## Screening crystals of two elements by Drude plasma energy

Here, 11 crystals of two elements are candidates. One of them should have a Drude plasma energy of 7.248 eV, within 0.200 eV. The candidates are calculated one by one with PBE+rVV10L, using VASP. Earlier calculations give the following values of Fermi velocity for the candidates.

<table>
<tr><th>candidate</th><th>structure</th><th>mean Fermi velocity (×10⁵ m/s)</th></tr>
<tr><td>ScCd</td><td>CsCl type</td><td>3.291</td></tr>
<tr><td>TaB2</td><td>P6/mmm</td><td>8.643</td></tr>
<tr><td>ScPt</td><td>CsCl type</td><td>7.226</td></tr>
<tr><td>TaAl3</td><td>I4/mmm</td><td>3.423</td></tr>
<tr><td>TiAl</td><td>P4/mmm</td><td>3.655</td></tr>
<tr><td>SnSb</td><td>rock salt</td><td>13.290</td></tr>
<tr><td>SnAs</td><td>rock salt</td><td>14.466</td></tr>
<tr><td>NbB2</td><td>P6/mmm</td><td>8.151</td></tr>
<tr><td>ScRu</td><td>CsCl type</td><td>5.178</td></tr>
<tr><td>ScAg</td><td>CsCl type</td><td>4.410</td></tr>
<tr><td>Al2Pt</td><td>antifluorite</td><td>9.876</td></tr>
</table>

Earlier results for crystals of two elements show that those with a higher Fermi velocity mostly have a higher Drude plasma energy. This is used to guide the choice. The first candidate is TaAl3. Its Drude plasma energy comes out as 1.965 eV. The value is too low. The next candidate, SnSb, has a higher Fermi velocity (13.290 ×10⁵ m/s). For it, 8.774 eV is obtained. The last two results are joined by a straight line. It meets the target near a Fermi velocity of 11.079 ×10⁵ m/s. So Al2Pt is taken, at 9.876 ×10⁵ m/s, and gives 7.941 eV. A straight line through the last two results puts the target at a Fermi velocity of about 7.036 ×10⁵ m/s. Of the crystals left, ScPt comes nearest, with 7.226 ×10⁵ m/s. It gives 7.158 eV. The crystal sought has therefore been found.